Search over biaxial strain in the (0001) plane for a prescribed mean nearest-neighbour distance of Cd2SeS (R3m)

Using VASP 6.6.1 with PBEsol, we determined which biaxial strain in the (0001) plane brings the mean nearest-neighbour distance of Cd2SeS (R3m) to 2.5571 Å, allowing a deviation of 0.0006 Å. Runs are available at 0, +0.5, +1 and +1.5 % and at no other settings.

At 0 %, the calculated value is 2.5534 Å.

Because stretching a crystal usually moves its atoms apart, a result that is too low points towards +0.5 %. The calculation at that setting gives 2.5574 Å.

This lies within the tolerance, and the search ends here.